Goal: an ionisation energy of 4.960 eV, within 0.080 eV, among 13 films that contain sulfur. Method HSE06, program VASP 6.6.1, one crystal per run. Crystal structures were relaxed with LDA before these calculations. From earlier calculations, band gap is already available for each candidate:

| candidate | crystal structure | film | band gap (eV) |
|---|---|---|---|
| Ga2S3(100) | Imm2 | 12.6 Å | 3.1 |
| CdHgTeS(11-20) | P3m1 | 8.7 Å | 1.9 |
| IrSbS(100) | Pmn2_1 | 3.8 Å | 0.6 |
| Cd2TeS(11-20) | P3m1 | 8.6 Å | 2.5 |
| Cd2Pb3S5(001) | – | 15 Å, Cd at the surface | 0.2 |
| Sn2Pb3S5(001) | – | 15 Å, Sn at the surface | 0.9 |
| Mg4Se3S(11-20) | R3m | 6.2 Å | 3.7 |
| NaLuS2(11-20) | R-3m | 5.7 Å | 2.8 |
| Ge5Te4S(010) | Cm | 8.1 Å | 1.0 |
| CdS(001) | rock salt | 16.2 Å | 1.2 |
| Zn5Se2S3(11-20) | R3m | 7.6 Å | 3.6 |
| Zn5Be15Te2S18(11-20) | – | 9 Å, Te at the surface | 3.3 |
| PbS(001) | rock salt | 14.6 Å | 1.1 |

Previous results for films that contain sulfur: larger band gap, mostly higher ionisation energy. Used to order the candidates.

Start with CdHgTeS(11-20): 5.929 eV. Above target, so smaller band gap next: IrSbS(100), band gap 0.6 eV, gives 5.100 eV. A line through the last two points gives band gap near 0.4 eV. Cd2Pb3S5(001), at 0.2 eV, is nearest. Result 4.962 eV. Cd2Pb3S5(001) reaches 4.962 eV, which meets the target. Three runs in total.